The search runs over 10 crystals that contain phosphorus. The target density is 3.6 g/cm³, within 0.1 g/cm³. One candidate at a time gets a PBEsol calculation in Quantum ESPRESSO. One thing is known in advance: the mean atomic mass. This table gives it for each candidate.

| candidate | mean atomic mass (u) |
|---|---|
| Mg3Sb2P4 (P-43m) | 48.9 |
| Zr2PC (R-3m) | 56.4 |
| RbTiCuPN (Pmm2) | 48.4 |
| Ga3Sb2P (Imm2) | 80.6 |
| AlSbP2 (P-4m2) | 52.7 |
| Ga4InAs2P3 (R3m) | 63.6 |
| AlIn2Sb2P (I-4m2) | 88.5 |
| TaNb3P4 (Pmm2) | 72.9 |
| In2PN (Pmc2_1) | 68.7 |
| In5Sb3P2 (Imm2) | 100.1 |

We can lean on earlier results for crystals that contain phosphorus. In those, the density is mostly higher where the mean atomic mass is higher. So we pick candidates with that in mind. First up is TaNb3P4, which gives 7.8 g/cm³. The value is above the target. Next comes a crystal with a lower mean atomic mass: Mg3Sb2P4, at 48.9 u. Its result is 3.2 g/cm³. Draw a straight line through the last two results. It puts the target at a mean atomic mass of about 51.0 u. Of the crystals left, AlSbP2 comes nearest, at 52.7 u. It gives 3.6 g/cm³. This meets 3.6 g/cm³ within the tolerance. So the search has found its crystal.